We search 15 crystals of two elements for one with a Young's modulus of 304.45 GPa. A deviation of up to 10.00 GPa is accepted. Each candidate is calculated in turn with r2SCAN+SOC in the unnamed plane-wave code.

For each candidate, earlier calculations provide the volume per atom. The table collects these values.

```
candidate    structure  volume per atom (Å³)
ZrZn2      cubic Laves                 16.49
Si4Sn             C2/m                 22.66
RuSi         CsCl type                 12.36
MoO3         ReO3 type                 13.60
LuIn3       Cu3Au type                 23.66
InN          rock salt                 12.61
HfW2       cubic Laves                 18.18
LaIn3       Cu3Au type                 27.05
NaBi            P4/mmm                 28.69
InSb         rock salt                 28.27
WO3          ReO3 type                 13.66
TiRu         CsCl type                 14.42
CdS           wurtzite                 25.38
Li7Sn2            Cmmm                 17.70
ReO3         ReO3 type                 13.15
```

Among crystals of two elements, a larger volume per atom mostly goes with a lower Young's modulus. Earlier results show this. We use it to choose the next candidate.

We start with WO3. The calculation gives 350.72 GPa. The value is too high. We therefore choose a crystal with a larger volume per atom. That crystal is ZrZn2, with 16.49 Å³. It gives 152.17 GPa. A linear estimate suggests a volume per atom of about 14.32 Å³. No remaining candidate is closer to this than TiRu, at 14.42 Å³. The calculation gives 298.69 GPa. The result lies within the tolerance. So this is the crystal sought.